### Searching crystals of space group Pmmn for one with a wanted density

The question was which of 12 crystals of space group Pmmn comes to a density of 4.7 g/cm³, within 0.2 g/cm³. I calculated the density one candidate at a time with LDA in SIESTA 5.4.2. The mean atomic mass was known beforehand for all candidates, and I have listed it in the table below.

| candidate | mean atomic mass (u) |
|---|---|
| FeNi | 57 |
| VPdPt | 117 |
| Cs3AuGe4 | 111 |
| TaMoS4 | 68 |
| Pb2AsF | 127 |
| TiBrO | 48 |
| Hg2TeS | 140 |
| Ta2O5 | 63 |
| MgPbS2 | 74 |
| CuSe | 71 |
| ZrBrN | 62 |
| WMoS4 | 68 |

Since earlier results for crystals of space group Pmmn show that a higher mean atomic mass mostly comes with a higher density, I let this guide the choice. I started with Pb2AsF, whose density came out at 8.8 g/cm³. This was too high, which called for a lower mean atomic mass. I chose MgPbS2 at 74 u, and the result was 5.7 g/cm³. The last two results, joined by a straight line, point to a mean atomic mass of about 57 u. Among the remaining crystals FeNi is closest, with 57 u, and it gave 9.2 g/cm³. Contrary to the rule of thumb, FeNi took the value further from the target, which shows that the mean atomic mass does not decide everything. The search went on nonetheless. Being too high, the result pointed to a crystal with a lower mean atomic mass. That was TiBrO, at 48 u, with a result of 4.8 g/cm³. That makes this crystal the one being looked for, and the search stops here.